## Identification of a crystal of prescribed density among crystals that contain manganese

The task is to find, among 17 crystals that contain manganese, one whose density equals 3.023 g/cm³ within 0.300 g/cm³. Each candidate is calculated in turn with UPET 0.3.1 at the PET-OMat-S level.

Known values of the mean atomic mass are given for all candidates in the following table.

```
candidate            mean atomic mass (u)
Mn7Co (Pmmm)                         55.4
Zr3Mn (P4/mmm)                       82.2
Mn2Cu3 (C2/m)                        60.1
MnCoNi5Pt (Pmmm)                     75.3
MnCo (CsCl type)                     56.9
LiMnC2O6 (R32)                       18.2
MnPtGe (P6_3/mmc)                   107.5
MnZn3 (P6_3/mmc)                     62.8
MnO2 (rutile)                        29.0
MnGaPt2 (Heusler)                   128.7
MnFeRh2 (Heusler)                    79.2
MnCdTeSe (R3m)                       93.5
MnAlCoSi (F-43m)                     42.2
MgMn6Al3As3 (P-6m2)                  50.7
Mn2Al4CoAu (Pmmm)                    59.2
MnTlCuN2 (P-4m2)                     70.2
MnPtTe2 (P-3m1)                     126.3
```

Among crystals that contain manganese, those with a higher mean atomic mass have mostly been found to have a higher density as well. The choice is guided accordingly.

The first candidate is MnCdTeSe, and its density comes out as 5.059 g/cm³. As the value lies above the target, MnTlCuN2 is selected, having a lower mean atomic mass of 70.2 u. It gives 7.195 g/cm³. The result for MnTlCuN2 moved away from the target, contrary to the rule of thumb, so the mean atomic mass is evidently not the only factor. The search is continued. Since the result is too high, a lower mean atomic mass is required. The candidate MnO2 (29.0 u) gives 4.929 g/cm³. Too high a value calls for a lower mean atomic mass, and LiMnC2O6, with 18.2 u, is calculated next, yielding 2.927 g/cm³. The crystal looked for is thus identified, its result matching the target of 3.023 g/cm³.